Among 14 crystals that contain tellurium, one with an elastic constant C33 of 58 GPa, within 1 GPa, is sought. Candidates are calculated one at a time with optB88-vdW in CP2K 2026.2. Values of volume per atom for the candidates, taken from earlier calculations:

| candidate | volume per atom (Å³) |
|---|---|
| GeSb2Te2S2 (R3m) | 28.1 |
| GeSn2Te2Se (P-3m1) | 30.6 |
| BiSbTe2Se (R3m) | 33.7 |
| WTe2 (R3m) | 27.1 |
| Hf3Te5Se (R3) | 30.9 |
| WMoTe2Se2 (P-6m2) | 24.0 |
| ZrWTe2S2 (P-6m2) | 23.5 |
| HfTe2 (CdI2 type) | 31.8 |
| ReTeS (P6_3mc) | 21.6 |
| KLaTe2 (R-3m) | 38.9 |
| SnBiSbTe4 (R3m) | 35.4 |
| MoTeSe (P6_3mc) | 24.3 |
| Sc2Te2Se (R-3m) | 28.1 |
| MoTeS (P6_3mc) | 22.1 |

Earlier results for crystals that contain tellurium show that a larger volume per atom mostly goes with a lower elastic constant C33. This guides the choice among the candidates.

The first candidate is Hf3Te5Se, with an elastic constant C33 of 34 GPa. This is too low, so a crystal with a smaller volume per atom comes next: ReTeS, with 21.6 Å³. It gives 58 GPa. With the result inside the tolerance of the target, this crystal is the one sought. The search took two runs.